Among 13 single layers, the aim is to find a crystal with an ionisation energy of 6.2 eV, within 0.1 eV. The calculations use PBE+D3 in SIESTA and treat one candidate at a time.

Earlier calculations provide the band gap for every candidate, as listed in the table.

```
candidate     band gap (eV)
Sb2Se3                0.846
MgCdBr4               3.593
ZnGa2S4               1.296
CdBiClO2              3.151
AlN                   3.147
Sb2Te3                0.795
GaS                   2.586
InBiBr6               2.702
SiS2                  3.134
Bi2Sb2Te3Se3          0.788
AlBP2                 1.661
BiBr3                 2.951
BP                    0.933
```

Since earlier results for single layers show a larger band gap mostly going with a higher ionisation energy, the band gap is used to guide the choice.

Starting with CdBiClO2, the calculation gives 6.6 eV.

The result is too high. Turning to a smaller band gap, the next candidate is GaS (2.586 eV), which gives 6.1 eV.

With this, the search has found the crystal it was looking for after two runs.